Which biaxial strain in the (010) plane brings the volume per atom of Cu2SiSe3 (Cc) to 20.667 Å³, within 0.030 Å³, was established by successive PET-OMat-S calculations with UPET 0.3.1. Only the settings -2.4, -1.6, -0.8 and 0 % can be examined, as the runs are restricted to these values.

The first calculation, at 0 %, gives 21.282 Å³. Because stretching a crystal usually gives it more volume, a result that is too high points to the side of the range where -1.6 % lies, and the run at that setting gave 20.848 Å³.

According to a linear estimate from the last two runs, the target lies near -2.27 %. At -2.4 %, the nearest setting available, the calculation yields 20.648 Å³. This lies within the tolerance, and the search ended there.

The complete series of runs, in the order in which it was carried out, is given in the following table.

```
strain (%)	volume per atom (Å³)
0	21.282
-1.6	20.848
-2.4	20.648
```